To settle which pressure yields a change in volume per atom of -14.2 % for B4As2PN (Pmm2), within 0.5 %, a series of LDA calculations was run in CP2K. Runs are available at 1.5, 3, 4.5 and 6 GPa and at no other settings.

Starting at 1.5 GPa, the calculation returns -5.2 %.
The search began at the edge of the range, where the result turned out too high. That narrowed the options to settings on one side only, and the following run, with 3 GPa, gives -9.7 %.
Fitting a straight line to the last two points puts the target near 4.5 GPa. At 4.5 GPa, the nearest setting available, the result is -12.2 %.
A straight line through the last two runs reaches the target at about 5.7 GPa. The nearest available setting is 6 GPa, which gives -14.2 %.
This is within the tolerance of the target value, so no further runs are needed.

The table below lists every run described above, in the order in which it was carried out.

| pressure (GPa) | change in volume (%) |
|---|---|
| 1.5 | -5.2 |
| 3 | -9.7 |
| 4.5 | -12.2 |
| 6 | -14.2 |